The task here is to find the thickness of a film with (11-20) faces at which GaAlAs2 (P3m1) has a surface energy of 0.709 J/m², allowing 0.006 J/m² either way. The calculations use r2SCAN+D4 in the unnamed plane-wave code. I can only run the calculation at the following settings: 4, 8, 12 and 16 Å.

My first run is at 12 Å. The result is 0.829 J/m². The value so far is too high, but I do not yet know which way to go. A second run at 8 Å gives 0.818 J/m².

Going in the same direction, I try 4 Å next, since the last step did not go far enough. It gives 0.709 J/m². That meets the tolerance, and the search is complete.